The question here is simple: which biaxial strain in the (110) plane gives CoRuSiGe (P4mm) a mean nearest-neighbour distance of 2.336 Å, to within 0.004 Å? We answer it step by step with PBEsol calculations in GPAW 26.7.0. We are limited to a fixed set of settings here, namely -3, -2, -1 and 0 %, so no other values can be chosen.

We begin at -1 %, which gives 2.349 Å. At the moment the value is too high. It helps to recall that stretching a crystal usually moves its atoms apart. Following this, we choose -2 %, and the result is 2.329 Å. The search stops here without a setting that works. For -2 % and -1 %, which sit side by side among the available settings, the results lie either side of 2.336 Å but both fall outside the tolerance. The better of the two is -2 %, at 2.329 Å. A straight line between them crosses the target at about -1.7 %.